### Determination of the strain along [010] under uniaxial stress at which Sn2OF5 (C2/m) attains a given density

Calculations with r2SCAN in VASP are used to determine the strain along [010] under uniaxial stress at which the density of Sn2OF5 (C2/m) equals 4.99 g/cm³, within 0.01 g/cm³. Only a limited set of settings is available for the calculations, namely -2.4, -1.2, 0, +1.2 and +2.4 %.

First, the calculation is carried out at +1.2 %. The result is 5.02 g/cm³. The next setting is fixed by the observation that stretching a crystal usually lowers its density. As the present value is too high, the run is made at +2.4 %. It gives 4.99 g/cm³. The required value, 4.99 g/cm³, is reproduced within the tolerance, and the search is concluded.